What we set out to find was the strain along [100] under uniaxial stress that brought the mean nearest-neighbour distance of TaVCN (Pmm2) to 2.1513 Å within 0.0010 Å, using PBE calculations in the unnamed code. Only the settings -1.5, -0.75, 0, +0.75 and +1.5 % are admissible for the calculations.

At 0 %, the starting point, the calculation gave 2.1563 Å. At this point the value was too high. We knew that stretching a crystal usually moves its atoms apart, so we moved to -1.5 %, which gave 2.1458 Å. From the last two runs, a linear estimate gave about -0.71 %. We could not run exactly there, so we took -0.75 % and got 2.1510 Å. That landed within the tolerance, which ended the search.